## Selection among crystals that contain tin by minimum direct gap

A crystal is sought among 12 crystals that contain tin whose minimum direct gap lies within 0.06 eV of 0.42 eV. The candidates are calculated in turn with r2SCAN, run in VASP. The crystal structures were relaxed beforehand with PBE.

The mean atomic mass of each candidate is already known and listed below.

| candidate | mean atomic mass (u) |
|---|---|
| MgSn4O5 (R3m) | 58 |
| SiGeSn2O8 (C2/m) | 39 |
| Ti3SnPb2O9 (P4/mmm) | 55 |
| MgCdSn2O6 (Cm) | 47 |
| ZrMn2SnO6 (R3) | 42 |
| SnPb2Se2S (P3m1) | 121 |
| Si10GeSn (Cm) | 39 |
| SnPbO2 (R3m) | 89 |
| Si5Sn3 (Pm) | 62 |
| K2SnBr6 (P4/mnc) | 75 |
| Na2SnI3Br3 (Fmm2) | 87 |
| SnSiO4 (Pmmm) | 35 |

For crystals that contain tin, earlier results suggest that a higher mean atomic mass usually comes with a smaller minimum direct gap, so the choice follows that trend.

The search begins with K2SnBr6, and the result is 1.94 eV.

The result is above the target. The next candidate should have a higher mean atomic mass, and SnPb2Se2S (mean atomic mass 121 u) gives 0.38 eV.

With a result this close to 0.42 eV, this crystal is the one looked for, and the search is complete.